In this part I wanted to find out at which thickness of a film with (100) faces the band gap of NbVO5 (Pmn2_1) reaches 2.222 eV, within 0.040 eV. To answer this I ran calculations with PBE in SIESTA 5.4.2. Only 3.7, 5.6, 7.4 and 9.3 Å could be used as settings in my runs.

At 9.3 Å, where I began, the value came out as 1.665 eV.

I began with the extreme setting, but the value it gave was too low. All remaining settings lay on one side of it. With 5.6 Å I obtained 2.209 eV.

The result is within the tolerance, which ended the search after two runs.